## Determination of the strain along [1-100] under uniaxial stress that gives MoTeSe (P-6m2) a prescribed band gap

This entry determines the strain along [1-100] under uniaxial stress at which MoTeSe (P-6m2) attains a band gap of 0.45 eV, within a tolerance of 0.01 eV. The calculations use PBE+D3(BJ) and were run in GPAW. The available settings are restricted to 0, +0.75, +1.5 and +2.25 %, and no intermediate values can be computed.

At 0 %, the starting point, the result is 0.60 eV. The first run used a setting at one end of the available range, and its result was too high. Only settings on one side therefore remain, and the next run uses +0.75 %, which gives 0.53 eV. A linear estimate from the last two results places the target near +1.61 %. The run is therefore made at +1.5 %, the closest setting available, and yields 0.45 eV. It agrees with the target of 0.45 eV within the tolerance, which concludes the search.